Target for this search: an electron affinity of 3.53 eV, within 0.08 eV, among 15 films that contain phosphorus. The candidates are calculated one by one with HSE06@PBE in GPAW. Structural relaxation was carried out separately, with r2SCAN, before the present calculations. From previous calculations, the following values of the band gap are known for the candidates.

```
candidate         crystal structure    film  band gap (eV)
Ga2InAs2P(100)                 Imm2   6.1 Å           1.07
Al2GaAs2P(11-20)               P3m1   4.0 Å           2.69
BaCd2P2(11-20)                P-3m1   8.9 Å           1.35
Ga3As2P(010)                   Imm2  17.8 Å           1.54
In4AsP3(010)                     Cm   4.2 Å           2.62
Al2SbP(11-20)                  P3m1   6.1 Å           1.20
AlGa3P2N2(010)                   Cm   5.3 Å           1.91
AlInAsP(11-20)                 P3m1   4.1 Å           2.73
CaZn2P2(10-11)                P-3m1   9.2 Å           1.82
Mg3P2(111)                    Pn-3m  10.4 Å           2.06
AlGa4P5(100)                   Imm2   5.8 Å           1.15
Ga4InP5(010)                     Cm   7.8 Å           1.94
AlBPN(11-20)                   P3m1  11.1 Å           2.32
Al2Ga2AsP3(010)                  Cm   5.9 Å           1.16
AlInSbP(11-20)                  R3m  10.8 Å           1.39
```

The choice is guided by a trend seen in earlier results for films that contain phosphorus: where the band gap is larger, the electron affinity is mostly smaller.

1. Starting with Al2Ga2AsP3(010), the result was 4.76 eV.
2. As the value is too high, the search moved to a larger band gap, choosing Mg3P2(111) (2.06 eV). The calculation gave 2.57 eV.
3. Drawing a straight line through the previous two results pointed to a band gap of about 1.67 eV. Among those left, Ga3As2P(010) (1.54 eV) was closest. Its result was 3.81 eV.
4. The straight line through the two latest results met the target at a band gap of about 1.66 eV, and CaZn2P2(10-11), at 1.82 eV, was the nearest candidate left. It gave 3.53 eV.

This identifies the crystal in question, and no further candidates were examined.